How to screen crystals that contain silicon for a target bulk modulus

In this example, the question is which of 9 crystals that contain silicon has a bulk modulus of 163.36 GPa, within 5.00 GPa. We calculate the bulk modulus for one candidate at a time, using PET-MAD-S 1.6 in UPET.

Earlier calculations give the volume per atom of each candidate, listed in the table below.

<table>
<tr><th>candidate</th><th>volume per atom (Å³)</th></tr>
<tr><td>Si3Ge3C (Cm)</td><td>17.99</td></tr>
<tr><td>SrCdSi (P-6m2)</td><td>26.82</td></tr>
<tr><td>Ti3TaSi4 (Pmmm)</td><td>14.76</td></tr>
<tr><td>SiSn3C (R3m)</td><td>23.26</td></tr>
<tr><td>SiGe3Sn (R3m)</td><td>24.60</td></tr>
<tr><td>ZrSi2C3 (P3m1)</td><td>12.32</td></tr>
<tr><td>ZrSiC2 (Pmc2_1)</td><td>13.05</td></tr>
<tr><td>Si3Sb4 (I-43d)</td><td>27.72</td></tr>
<tr><td>TaVSi (P3m1)</td><td>15.64</td></tr>
</table>

Here a trend helps: among crystals that contain silicon, a larger volume per atom mostly goes with a lower bulk modulus, according to earlier results. This guides which candidate to try next.

First on the list is SiGe3Sn, which gives a bulk modulus of 61.13 GPa. Because the result is too low, we choose ZrSiC2, whose volume per atom of 13.05 Å³ is smaller. Its result is 162.60 GPa. Here we have found the crystal we wanted, after two runs.